Calculations with LDA in GPAW 26.7.0 were run on one candidate at a time to find which of 12 crystals that contain tin had a maximum zone-centre phonon frequency without LO shift of 880 cm⁻¹, within 20 cm⁻¹.

The following values of bulk modulus, one per candidate, came from earlier calculations.

| candidate | bulk modulus (GPa) |
|---|---|
| Mg2SiSnN4 (I-4) | 162 |
| SnSiO4 (I4_1md) | 239 |
| Cd2SnS3 (P-3m1) | 84 |
| LiMgAgSn (F-43m) | 66 |
| SnC (zinc blende) | 145 |
| LiAlSn (half-Heusler) | 51 |
| LiMgRhSn (F-43m) | 105 |
| MgAgSn (half-Heusler) | 72 |
| Si3SnO8 (Pmmm) | 280 |
| Si2Ge3Sn (Imm2) | 75 |
| SiGeSn2 (Pmm2) | 60 |
| Si2Ge3Sn (P3m1) | 73 |

Candidates were picked using a trend seen in earlier results for crystals that contain tin, where those with a higher bulk modulus mostly showed a higher maximum zone-centre phonon frequency without LO shift. SnC was calculated first and gave 565 cm⁻¹. The result was below the target, so the next candidate had a higher bulk modulus. This was SnSiO4 (239 GPa), which gave 878 cm⁻¹. This crystal was accepted as the one sought, which ended the search.